The question is which biaxial strain in the (110) plane brings the density of AgPt3 (Cu3Au type) to 19.023 g/cm³, within 0.010 g/cm³. Runs with EAM in LAMMPS 22 Jul 2025 are used to find it. The calculations are available only at the following settings: 0, +0.5, +1 and +1.5 %.

Starting at +1.5 %, the calculation returns 18.846 g/cm³.

The last result was too low. The correction follows from the fact that stretching a crystal usually lowers its density. The next run was made at +1 %. This gave 18.936 g/cm³.

The last two runs suggest, by a linear estimate, a setting of about +0.52 %. The closest available one is +0.5 %. It gives 19.022 g/cm³.

The result meets the target of 19.023 g/cm³ within the tolerance. No further run is needed, and the search ends after three runs.

The runs described above are summarised below in chronological order.

```
strain (%)  density (g/cm³)
1.5                  18.846
1                    18.936
0.5                  19.022
```